**The uniaxial stress of Bi4Te3S3 (R3m) as a function of strain along [1-100] under uniaxial stress**

This exercise finds the strain along [1-100] under uniaxial stress giving Bi4Te3S3 (R3m) a uniaxial stress of -0.563 GPa, within 0.100 GPa. All runs are PET-MAD-S 1.6+D3(BJ) calculations in UPET. The calculations can be set up for the following settings and no others: -2, -1, +1 and +2 %.

The first run, at +2 %, gives 1.094 GPa. The value so far is too high. Since more stretching needs more tensile stress, the next run uses -1 %. It gives -0.577 GPa. The deviation from the target of -0.563 GPa is within the tolerance, so no further runs are needed. For exactly -0.563 GPa, interpolation between the runs gives a setting of about -0.97 %.